Using BLYP in SIESTA 5.4.2, we vary the share of Ga replaced by Al for GaInCu2O4 (P-3m1) until its band gap comes to 0.54 eV, within 0.02 eV. Only the settings 0, 33.3, 66.7 and 100 % are available for runs.

At 33.3 %, the first result is 0.32 eV. Too low so far, and with one point the direction is unknown. The run at 66.7 % gives 0.44 eV. A straight line through the two latest results hits the target at about 95 %. The closest setting is 100 %, with a result of 0.54 eV. The result lies within the tolerance, and the search is done after three runs.